The question is at which share of Zn replaced by Cd the formation energy of MgZn3O4 (Pm) reaches -1.746 eV/atom, within 0.010 eV/atom. It is answered by PBEsol calculations in VASP 6.6.1. No settings other than 0, 16.7, 50, 83.3 and 100 % are accessible for the runs.

First, 50 % is tried. This gives -1.586 eV/atom. This lies above the target. To see which way to go, a second run is made at 100 %, which gives -1.417 eV/atom. From a straight line through the last two results, the target is expected near 3 %. The run is made at 0 % and gives -1.787 eV/atom. A straight line through the last two runs reaches the target at about 11 %. The nearest available setting, 16.7 %, gives -1.713 eV/atom. Between the neighbouring settings 0 % and 16.7 % the target of -1.746 eV/atom is crossed, yet neither result falls within the tolerance. The best result, -1.713 eV/atom, was obtained at 16.7 %. If a straight line is drawn between the two results, -1.746 eV/atom is reached at about 9 %.